## Finding the biaxial strain in the (010) plane that gives CoNiSiGe (P2_1) the wanted strain normal to the plane

For CoNiSiGe (P2_1), we look for the biaxial strain in the (010) plane at which the strain normal to the plane comes to -1.327 %, allowing 0.300 % either way. We use PBEsol in VASP for each calculation. The available settings are -3, -1.5, +1.5 and +3 %, and runs can only be done at these values.

At -1.5 %, the first calculation gives 1.604 %.

So far the value is too high. Here some physics helps: a crystal that is stretched in a plane usually gets thinner across it. Following that, we try +1.5 % and get -1.357 %. That is close enough to the target of -1.327 %, so the search stops here after two runs.